The question is which of 8 crystals of four elements reaches a band gap of 0.51 eV, with a tolerance of 0.10 eV. Candidates are calculated individually with LDA in ABINIT 10.8.3. The mean atomic mass is already known for every candidate and is listed below.

| candidate | structure | mean atomic mass (u) |
|---|---|---|
| Sc8AlInN10 | P2/m | 32.08 |
| K2TaNbO6 | R3m | 44.80 |
| Rb2AgSbCl6 | Fm-3m | 61.33 |
| Ga2InAs2N | P3m1 | 69.69 |
| YAlGa2As4 | Pm | 69.38 |
| Sr2TaAlO6 | Fm-3m | 47.92 |
| CsKH2F4 | I422 | 31.25 |
| Ba2ZrSnO6 | P4/mmm | 58.06 |

The candidates are crystals of four elements. For such crystals of four elements, earlier results link a higher mean atomic mass with a smaller band gap in most cases. The choice relies on this link. Ga2InAs2N is calculated first and gives 0.00 eV. To bring the value up, YAlGa2As4 is calculated next, with a lower mean atomic mass of 69.38 u. It yields 0.38 eV. The value falls short of the target, so the search moves to a lower mean atomic mass. Rb2AgSbCl6, at 61.33 u, gives 0.93 eV. Result of the search: no match. To meet the target of 0.51 eV, the wanted crystal should have a mean atomic mass between 61.33 u and 69.38 u, judging from the computed values and the rule used to choose candidates. No untried candidate lies in this range. The best result was 0.38 eV, for YAlGa2As4.